Search among point defects in crystals that contain zirconium for a target maximum gap near the Fermi level

The aim is to find, among 12 point defects in crystals that contain zirconium, one with a maximum gap near the Fermi level of 4.30 eV, within 0.10 eV. Candidates are calculated one after the other with r2SCAN in the unnamed plane-wave code.

Known values of the change in volume per atom, from previous calculations, for all candidates:

| candidate | crystal structure | defect | change in volume (%) |
|---|---|---|---|
| Ba4Zr3O10 | I4/mmm | Ca-doped, cell of 34 atoms | −1.624 |
| Zr2HfTiO8 | I-42m | V-doped, cell of 60 atoms | −1.242 |
| ZrTi2Pb3O9 | Cmm2 | Ta-doped, cell of 30 atoms | 0.327 |
| Ba2ZrSnO6 | Fm-3m | Sb-doped, cell of 40 atoms | 1.085 |
| ZrO2 | P2_1/c | 12.5% Lu | 1.456 |
| Zr3Hf3N4O6 | Cm | 11.1% V | −1.138 |
| Ba2ZrO4 | I4/mmm | V-doped, cell of 35 atoms | −2.245 |
| Mg2ZrO4 | I-42d | 6.25% N | 1.219 |
| ScZrAgS4 | Imma | O-doped, cell of 28 atoms | −2.293 |
| ZrP2S6 | P4_2/m | C-doped, cell of 36 atoms | −3.173 |
| ZrHfSi2O8 | I-4m2 | Ge-doped, cell of 48 atoms | 0.948 |
| Zr2SN2 | P6_3/mmc | F-doped, cell of 40 atoms | −0.378 |

Previous results on point defects in crystals that contain zirconium indicate that the maximum gap near the Fermi level is mostly larger when the change in volume per atom is larger. This trend directs the search. The search starts with F-doped Zr2SN2, which gives 1.03 eV. Since the value is below the target, the search moves to a larger change in volume per atom. Mg2ZrO4 with 6.25% N, at 1.219 %, yields 2.04 eV. Below target, so the next candidate is ZrO2 with 12.5% Lu, with a larger change in volume per atom of 1.456 %. It gives 4.29 eV. This matches 4.30 eV within the tolerance. The search ends here.